The aim is to find the biaxial strain in the (001) plane at which the mean nearest-neighbour distance of GaAgTe2 (I-42d) reaches 2.6839 Å, within 0.0004 Å. Calculations with HSE06 in VASP are used to answer this. Only the settings 0, +0.5, +1 and +1.5 % were available for the runs.

The first run, at 0 %, gives 2.6808 Å. At this point the result is too low. It is known that stretching a crystal usually moves its atoms apart. This points the search toward +1 %, where the value is 2.6867 Å. According to a straight line through the previous two runs, the target lies at about +0.53 %. At +0.5 %, the setting closest to this, the calculation gives 2.6837 Å. The value of 2.6837 Å at +0.5 % satisfies the target of 2.6839 Å, and the search is complete after three runs.

The runs discussed above are summarized below, listed in the sequence in which they were made.

```json
[
  {"strain (%)": 0, "mean nearest-neighbour distance (Å)": 2.6808},
  {"strain (%)": 1, "mean nearest-neighbour distance (Å)": 2.6867},
  {"strain (%)": 0.5, "mean nearest-neighbour distance (Å)": 2.6837}
]
```